### Target density of states near the Fermi level of TaWN2 (Pmc2_1): scan over share of N replaced by C

Calculations with PBE in VASP were used to find the share of N replaced by C giving TaWN2 (Pmc2_1) a density of states near the Fermi level of 0.39 states/eV per atom, within 0.01 states/eV per atom. The set of settings was fixed in advance at 0, 6.25, 12.5 and 25 %, so runs could be made at these values only.

The search began at 25 %, which gave 0.25 states/eV per atom. With the first run already at the end of the available settings and its result too low, only one side was left to search. The run at 12.5 % followed and gave 0.33 states/eV per atom. This moved toward the target without reaching it, so the search went further, to 6.25 %, which gave 0.37 states/eV per atom. The last step had gone the right way but not far enough, so the next run was made further on, at 0 %. It gave 0.39 states/eV per atom. The result fell within the tolerance, and no further runs were needed.

A record of all runs, in the order in which they were performed, is given below.

```
share replaced (%)  DOS within 0.4 eV of the Fermi level (states/eV per atom)
25                                                                       0.25
12.5                                                                     0.33
6.25                                                                     0.37
0                                                                        0.39
```